# Log: density of Y2HfTiO7 (Cm) as a function of biaxial strain in the (010) plane

Using PBE in VASP 6.6.1, I vary the biaxial strain in the (010) plane until the density of Y2HfTiO7 (Cm) is 4.947 g/cm³ to within 0.005 g/cm³. The settings open to me are -3, -2, -1 and 0 %, and nothing else.

The first run, at -1 %, gives 4.982 g/cm³.

So far the result is too high. I know that stretching a crystal usually lowers its density, so the next setting to try was 0 %. It gave 4.948 g/cm³. This one is within tolerance: 4.948 g/cm³ at 0 %, after two runs.